At which share of Sc replaced by Y does the mean nearest-neighbour distance of ScN (rock salt) reach 2.2329 Å, within 0.0100 Å? To answer this I ran calculations with PBEsol in SIESTA 5.4.2. The calculations can only be carried out at 0, 25, 50, 75 and 100 %, so the answer is limited to these settings.

I began at 100 %, which gave 2.4312 Å. With the extreme setting of the first run giving too high a result, every remaining candidate lay on a single side of it. Of these, 50 % was tried next, and the calculation returned 2.3395 Å. Since the last step helped but did not go far enough, I continued to 0 %, which gave 2.2359 Å. With this result the target is met within the tolerance, after three runs.